# Finding a given Debye temperature among crystals that contain tellurium

Goal: a Debye temperature of 217.5 K, within 5.0 K, among 13 crystals that contain tellurium. Method MACE-MPA-0, program MACE 0.3.16, one crystal per run. Known values of mean nearest-neighbour distance from previous calculations, per candidate:

```
candidate	structure	mean nearest-neighbour distance (Å)
CuTeCN	R3m	1.58
MgCr4Te8	R-3m	2.74
Zn5Te2SeS2	R3m	2.47
TaTeO	Cmmm	2.31
Hf2TeS3	Ima2	2.60
ZrTeO	P2_13	2.39
Zn2TeS	R3m	2.44
CdPb4Te5	C2/m	3.19
Cu4Te2SeS	P3m1	2.39
ZnTeO4	Pnma	1.88
ZnCd2Te3	P3m1	2.79
Mg2ZnCdTe4	Cm	2.77
BaSrCuTeO2	P4mm	2.51
```

For crystals that contain tellurium, earlier results give a trend: where the mean nearest-neighbour distance is larger, the Debye temperature is mostly lower. The choice of candidates follows this. Start with BaSrCuTeO2: 278.9 K. Too high, so the search moves to a larger mean nearest-neighbour distance. CdPb4Te5, with 3.19 Å, gives 153.1 K. A line through the last two points gives mean nearest-neighbour distance near 2.84 Å. ZnCd2Te3, at 2.79 Å, is nearest. Result 163.1 K. This is too low, so the next candidate has a smaller mean nearest-neighbour distance: Hf2TeS3, with 2.60 Å. It gives 210.0 K. End of search, no crystal found. Bounds on mean nearest-neighbour distance implied by the results and the guiding rule: 2.51 Å to 2.60 Å. No untried candidate lies inside these bounds. Closest: Hf2TeS3 (210.0 K).